### Crystals of four elements screened for formation energy

The target is a formation energy of −1.92 eV/atom, within 0.06 eV/atom. The candidates are 9 crystals of four elements. They are calculated one after the other with PBE+U in VASP. Already known for all candidates is the mean atomic mass, listed here:

| candidate | structure | mean atomic mass (u) |
|---|---|---|
| YFeSi2O7 | C2 | 28.4 |
| Ti2VPbO7 | P2_1/m | 42.4 |
| Li2ZrMnF8 | I-4 | 26.0 |
| BaSrV3O9 | Cc | 37.3 |
| Ca4GdGa2As6 | Pbam | 69.7 |
| Sr4Mn2TlO9 | Fmm2 | 50.5 |
| Ba2NbNiO6 | Fm-3m | 52.2 |
| TlFeNiF6 | C2/c | 48.1 |
| Ba2Sr2Co3F14 | P-62m | 42.5 |

For crystals of four elements, mean atomic mass and formation energy mostly rise together in earlier results. A higher mean atomic mass thus points to a higher formation energy. This rule is limited to crystals of four elements. First comes BaSrV3O9. The calculated formation energy is −2.82 eV/atom. Below target. We move to a higher mean atomic mass and calculate Ba2NbNiO6, at 52.2 u. This gives −2.71 eV/atom. Since the result is too low, the next choice is Ca4GdGa2As6, with a higher mean atomic mass of 69.7 u. The calculation gives −0.97 eV/atom. The range from 52.2 u to 69.7 u is where the wanted mean atomic mass should lie. That range follows from the results so far and the rule that guided the search. It contains no untried candidate. The closest result was −2.71 eV/atom, for Ba2NbNiO6. The search ends here without a match.